The task is to find the biaxial strain in the (0001) plane that puts the density of TiPbBi2O6 (R3) at 8.448 g/cm³, with a tolerance of 0.006 g/cm³. We calculate with r2SCAN, using VASP. The available settings are -1, 0, +1 and +2 %. There are no runs at any other setting.

Starting point: 0 %, which gives 8.547 g/cm³. The value so far is too high. Since stretching a crystal usually lowers its density, the next setting to try is +1 %, on the side that this points to. It gives 8.505 g/cm³.

A straight line through the last two runs reaches the target at about +2.4 %. The nearest available setting is +2 %, which gives 8.444 g/cm³. Inside the tolerance. The search finishes after three runs.

For reference, the runs just described, in the order they were carried out:

| strain (%) | density (g/cm³) |
|---|---|
| 0 | 8.547 |
| 1 | 8.505 |
| 2 | 8.444 |